**Biaxial strain in the (0001) plane needed for a chosen effective hole mass in AlGaO3 (R3c)**

This search finds the biaxial strain in the (0001) plane for which the effective hole mass of AlGaO3 (R3c) equals 1.487 mₑ within 0.007 mₑ. Calculations: PBE, GPAW. The structures were relaxed beforehand with LDA. We can only run the calculations at -1, -0.5, 0, +0.5 and +1 %.

A first calculation at -0.5 % returns 1.467 mₑ. The value is too low, but the direction is not yet known. A second run at -1 % gives 1.465 mₑ. The last step went the wrong way. We go to the other side, to 0 %, and get 1.500 mₑ. The search ends without a match. The target of 1.487 mₑ falls between the results for -0.5 % and 0 %, but both miss the tolerance. 0 % comes closest, at 1.500 mₑ. Linear interpolation gives about -0.20 % for the target.

The table below lists all runs in the order they were made.

```
strain (%),hole mass (mₑ)
-0.5,1.467
-1,1.465
0,1.500
```